At which pressure does the change in volume per atom of Ti2NbW3N6 (P3m1) come to -2.0 %, within a tolerance of 0.1 %? To answer this, a series of PBEsol calculations was run in VASP. Calculations are available only at 2.5, 5, 7.5 and 10 GPa, so the answer can be given only in terms of these settings.

A first calculation at 5 GPa gives a value of -1.4 %. The value lies above the target, but one run alone cannot show which way to go, and a second run at 2.5 GPa therefore follows. It gives -0.7 %. Drawing a straight line through the two most recent runs places the target at roughly 7.1 GPa, so the next run is made at the nearest available setting, 7.5 GPa, and gives -2.0 %. This falls within the tolerance around the target of -2.0 %, so the search closes after three runs.

All of the calculations mentioned in this section are gathered in the following table, which preserves the order in which they were made.

```json
[
  {"pressure (GPa)": 5, "change in volume (%)": -1.4},
  {"pressure (GPa)": 2.5, "change in volume (%)": -0.7},
  {"pressure (GPa)": 7.5, "change in volume (%)": -2.0}
]
```